**The pressure at which Al2AsP (R3m) reaches a target band gap**

We ask at which pressure the band gap of Al2AsP (R3m) reaches 1.183 eV, within 0.007 eV. We answer this with WC calculations in FLEUR MaX-R8.1. All structures had been relaxed with PBEsol before these calculations. Calculations are available only at 0, 1.5, 3 and 6 GPa.

At 0 GPa, the first calculation yields 1.257 eV. The first run used a setting at one end of the range and gave a value that is too high. Only settings on one side remain. The next run therefore uses 3 GPa, which gives 1.185 eV. It matches 1.183 eV within the tolerance. The search ends after two runs.